This search uses GFN1-xTB in tblite to find out at which strain along [010] under uniaxial stress the uniaxial stress of Si5Ge6Sn (Pmm2) comes to -1.5 GPa, within 0.1 GPa. Runs can be done only at -1.5, -0.75, +0.75 and +1.5 %, and at no other settings.

At -0.75 %, the first result is -0.7 GPa.

The value so far is too high. Since more stretching needs more tensile stress, the next run uses -1.5 %, which gives -1.5 GPa. This result is within tolerance, and the search is done.